Matching a target maximum zone-centre phonon frequency without LO shift within crystals that contain calcium

The aim is to find which of 15 crystals that contain calcium has a maximum zone-centre phonon frequency without LO shift of 187.22 cm⁻¹ within 20.00 cm⁻¹. Calculations with MACE-MPA-0 in MACE 0.3.16 treat the candidates one after the other. We list the volume per atom of all candidates, taken from earlier calculations, in the table below.

| candidate | structure | volume per atom (Å³) |
|---|---|---|
| CaGdCuO4 | I4mm | 12.19 |
| Ca2Mg4Bi3As | Cm | 28.87 |
| SrCa2Pd3O6 | Cmmm | 13.19 |
| CaCdPtSn | Amm2 | 22.81 |
| SrCaSn2O6 | Fm-3m | 13.67 |
| Ca2TiSnO6 | Fm-3m | 12.58 |
| CaLiNiP2 | I-4m2 | 15.30 |
| Ca5S4O | I4/mmm | 21.75 |
| CaIn2C2 | P2/m | 18.75 |
| Ca2ZrTiO6 | Pmm2 | 14.31 |
| CaTiSO2 | P3m1 | 14.17 |
| BaCaZrTiO6 | F-43m | 13.63 |
| BaCaHf2O6 | Pmm2 | 14.44 |
| KCaNbSnO6 | F-43m | 13.39 |
| Ca2RuBiO6 | Fm-3m | 14.72 |

The choice of candidates follows a trend seen in earlier results for crystals that contain calcium. In these, a larger volume per atom usually comes with a lower maximum zone-centre phonon frequency without LO shift. The search begins with CaTiSO2, which yields 573.97 cm⁻¹. The result lies above the target, which points to CaCdPtSn with its larger volume per atom of 22.81 Å³. It yields 178.31 cm⁻¹. This crystal is therefore the one we look for, and the search ends.